### Target change in volume per atom: a search among point defects in crystals that contain arsenic

The question is which of 12 point defects in crystals that contain arsenic has a change in volume per atom of 3.12 %, within 0.20 %. We calculate the change in volume per atom one candidate at a time with SevenNet-0 in SevenNet 0.13.0. We already have the distance to the site's neighbours of every candidate from earlier calculations. The table sums it up.

| candidate | crystal structure | defect | mean distance to neighbours (Å) |
|---|---|---|---|
| Rb3As | P6_3/mmc | Si-doped, cell of 24 atoms | 3.874 |
| GaAs | wurtzite | C-doped, cell of 36 atoms | 2.078 |
| Cd2Si2As3P | C2 | Au-doped, cell of 32 atoms | 2.556 |
| Ga2InAs3 | Pmm2 | 16.7% C | 2.112 |
| Al5SbAs3P | R3m | C-doped, cell of 40 atoms | 2.036 |
| Zr2Fe2AsI | R3m | Pb-doped, cell of 24 atoms | 2.884 |
| AlGa5As6 | P3m1 | Ge-doped, cell of 36 atoms | 2.518 |
| In3AsPN | P3m1 | 16.7% Sn | 2.788 |
| Ga4SbAs3 | P3m1 | Pb-doped, cell of 32 atoms | 2.791 |
| Sn4As3P | Pm-3m | S-doped, cell of 32 atoms | 2.879 |
| Ag3AsS4 | Pmn2_1 | 25% Bi | 2.573 |
| Ca2AsH | P4/mmm | Ge-doped, cell of 32 atoms | 3.081 |

The choice is guided by earlier results for point defects in crystals that contain arsenic, where a larger distance to the site's neighbours usually came with a larger change in volume per atom.

1. For the first candidate, Ag3AsS4 with 25% Bi, the change in volume per atom is 2.13 %.
2. Below target, so on to In3AsPN with 16.7% Sn, where the distance to the site's neighbours is larger (2.788 Å). It gives 3.03 %.

This is the crystal we were looking for, so the search stops after two runs.